Using PBEsol in VASP 6.6.1, we calculate the density of 12 crystals of space group P-4m2 one by one until we find a density of 5.000 g/cm³ within 0.100 g/cm³. Below is the mean atomic mass of each candidate, known before the search starts.

```
candidate    mean atomic mass (u)
Al5GaAs6                    54.51
AlIn3As4                    83.89
Fe3Pt                       90.65
AlInSbN                     69.39
AlAgS2                      49.74
TiAlTlAs2                   85.81
Ba3Zr3Sn2C2                 94.71
ZrSiC2                      35.83
ZnCd2HgS4                   77.38
In2AsN                      79.64
Ca2Si3Pb3                   98.25
Al3CuAs2Te2                 68.69
```

For crystals of space group P-4m2, earlier results suggest a simple rule: a higher mean atomic mass usually means a higher density. We let this rule steer the search. Our first candidate, Ca2Si3Pb3, gives 7.044 g/cm³. The value exceeds the target, so In2AsN, with a lower mean atomic mass of 79.64 u, comes next and gives 6.255 g/cm³. The linear estimate through the last two points is a mean atomic mass of about 50.04 u. We calculate AlAgS2, whose mean atomic mass of 49.74 u is closest, and get 3.998 g/cm³. From the last two results, a linear estimate gives a mean atomic mass of about 63.01 u. Among the crystals not yet calculated, Al3CuAs2Te2 is closest with 68.69 u. Its result is 4.589 g/cm³. The result is below target, so AlInSbN, with a higher mean atomic mass of 69.39 u, is next. It gives 5.689 g/cm³. At this point the search has to stop. We were aiming for 5.000 g/cm³, and the rule we followed, together with what the calculations gave, narrows the mean atomic mass to between 68.69 u and 69.39 u. No untried candidate sits in that interval. Of all five runs, the one for Al3CuAs2Te2 came nearest, at 4.589 g/cm³.